Among 9 films that contain arsenic, we are looking for one with a work function of 4.48 eV, within 0.03 eV. We compute the work function for one crystal after another, using LDA in Quantum ESPRESSO 7.5.

Here is the mean nearest-neighbour distance for each candidate, known from earlier calculations:

```
candidate,crystal structure,film,mean nearest-neighbour distance (Å)
AlB3As2P2(11-20),R3m,5.1 Å,1.9909
TaAs(100),I4_1md,6.8 Å,2.5348
Sn2AsI(11-20),R-3m,8.5 Å,2.8346
PdAs2(001),C2/c,13.3 Å,2.4211
Al4InSbAs4(010),Imm2,6.2 Å,2.4800
SbAs(11-20),R3m,4.0 Å,2.6731
YVAs4(100),Pmn2_1,3.5 Å,2.5037
WAs(110),I4_1md,3.5 Å,2.4698
SrPtAs(11-20),P6_3/mmc,8.4 Å,2.6159
```

We can use a trend from earlier results: among films that contain arsenic, when the mean nearest-neighbour distance goes up, the work function mostly goes down. So when the work function should be smaller, we pick a candidate whose mean nearest-neighbour distance is larger.

1. Our first choice is YVAs4(100), and we get 4.54 eV.
2. The result exceeds the target. The next choice, TaAs(100), has a larger mean nearest-neighbour distance of 2.5348 Å and gives 5.03 eV.
3. With TaAs(100) we actually got further from the target, which the rule of thumb didn't predict. Clearly the mean nearest-neighbour distance doesn't decide everything. Being too high, this pointed to a crystal with a larger mean nearest-neighbour distance. The choice was Sn2AsI(11-20), with 2.8346 Å, and it gave 4.49 eV.

This is the crystal we were looking for, so the search ends here.